The biaxial strain in the (0001) plane at which the mean nearest-neighbour distance of AlGa3O6 (R3) reaches 1.9180 Å, within 0.0020 Å, is determined from PET-OMAD-S calculations performed with UPET 0.3.1. Runs could be performed at -2, -1, 0, +1 and +2 % only.

The first run, at -1 %, gives 1.8978 Å.

+1 % was tried next, because the value so far was too low and stretching a crystal usually moves its atoms apart. It gave 1.9180 Å. With this value, the target of 1.9180 Å is reached within the tolerance after two runs, and the search was stopped.